**Target density for Co3NiSi8 (Cmmm): search over biaxial strain in the (010) plane**

For Co3NiSi8 (Cmmm), the biaxial strain in the (010) plane giving a density of 5.12 g/cm³ within 0.01 g/cm³ is located by calculations with PET-OMAD-S in UPET. Calculations are available only at the following settings: -1, 0, +1 and +2 %.

Run 1 is made at 0 % and gives 5.07 g/cm³.
It is known that stretching a crystal usually lowers its density. As the value was too low, the search moved to -1 %, and the result was 5.12 g/cm³.
This is within the tolerance, and the search was stopped after two runs.